## Finding the biaxial strain in the (0001) plane at which SiO2 (P3_121) reaches a target minimum optical phonon frequency

At which biaxial strain in the (0001) plane does the minimum optical phonon frequency of SiO2 (P3_121) reach 111.26 cm⁻¹, within 2.00 cm⁻¹? We answer this with PBEsol calculations in VASP. We can only run the calculation at -1, 0, +1 and +2 %. No other settings are available.

Our first calculation is at 0 %. It yields 121.28 cm⁻¹.
Too high. With only one point, the direction is unclear. A run at -1 % gives 125.09 cm⁻¹.
A straight line through the last two runs reaches the target at about +2.6 %. The nearest available setting is +2 %. It gives 107.44 cm⁻¹.
The linear estimate from the last two runs is about +1.4 %. The closest setting we can use is +1 %. There the result is 115.34 cm⁻¹.
We end with the pair +1 % and +2 %. They are neighbours, and their results lie on either side of 111.26 cm⁻¹. Neither is within the tolerance. The closer one is +2 %, at 107.44 cm⁻¹. Along a straight line between the two results, the target would be reached at about +1.5 %.